The question is which pressure gives KSi2BO6 (P2_12_12_1) a lattice parameter b of 9.78 Å, within 0.01 Å. It was answered by calculations with r2SCAN+D3(BJ)-ATM in the unnamed code. Bear in mind that we can only look at 0, 1.5, 3 and 4.5 GPa, since those are the settings for which runs can be done here.

Starting from 1.5 GPa, the first result is 9.84 Å. The value so far is too high. Since pressure usually shortens the lattice parameters, the next setting to try is 4.5 GPa, which gives 9.72 Å.

From the last two runs, a linear estimate places the target at about 3.0 GPa. At 3 GPa, the closest available setting, the result is 9.78 Å. That meets the target within the tolerance, which ends the search after three runs.